## Steering the mean nearest-neighbour distance of CdPbS2 (P3m1) with the pressure

The goal is to find the pressure at which the mean nearest-neighbour distance of CdPbS2 (P3m1) comes to 2.611 Å, give or take 0.002 Å. The tool for this is CHGNet 0.3.0, run in the chgnet package. The calculations could be run only at 0, 0.5, 1, 1.5 and 2 GPa.

A first run at 0.5 GPa returns 2.638 Å.

The value stands too high at this point. Because pressure usually brings the atoms closer together, the right move is clear. The search goes to 1.5 GPa. There it finds 2.611 Å.

The value falls within the tolerance. With two runs, the search is complete.